## Screening crystals that contain molybdenum by formation energy

The search covers 9 crystals that contain molybdenum and seeks a formation energy of -2.2841 eV/atom, within 0.0800 eV/atom, using PBEsol in VASP 6.6.1 for one candidate after another. Each candidate comes with a known mean atomic mass, given below.

| candidate | mean atomic mass (u) |
|---|---|
| Mn2MoSiO7 (Cm) | 31.45 |
| TaCu5RhMo (Amm2) | 87.19 |
| CsFeMo2O8 (P-3m1) | 42.39 |
| W2MoSi6 (I4/mmm) | 70.24 |
| NbMo2CN2 (P3m1) | 54.14 |
| HfW2MoO8 (P2/m) | 64.18 |
| TiRu2Mo (P4/mmm) | 86.49 |
| BeMoO4 (I-4) | 28.16 |
| WMoTeO9 (P-3m1) | 45.95 |

For crystals that contain molybdenum, earlier results link a higher mean atomic mass to a higher formation energy in most cases. The choice of the next candidate follows this trend.

The search starts with CsFeMo2O8, whose formation energy comes out at -1.9346 eV/atom. Since the value lies above the target, the search picks Mn2MoSiO7, whose mean atomic mass of 31.45 u is lower. It gives -2.0393 eV/atom. That is too high, so the next candidate has a lower mean atomic mass: BeMoO4, with a mean atomic mass of 28.16 u. It gives -2.2912 eV/atom. The crystal therefore fits the target, which ends the search.